Target for this series: an in-plane stress of -2.8 GPa for NbWP2Br2 (P-6m2), within 0.2 GPa, by adjusting the biaxial strain in the (0001) plane. Calculations are done with rev-vdW-DF2 in VASP. It should be recorded that runs were possible at -1.6, -0.8, +0.8 and +1.6 % and at no other settings.

Starting at +0.8 %, the calculation yielded 1.1 GPa. The present result is too high, and because more stretching needs more tensile stress, the appropriate side of the range is clear. The next run, at -0.8 %, returned -1.3 GPa. A straight line through the last two runs reaches the target at about -1.80 %. The nearest available setting, -1.6 %, gave -2.7 GPa. This result falls within the accepted tolerance around the target of -2.8 GPa. No further setting was tested.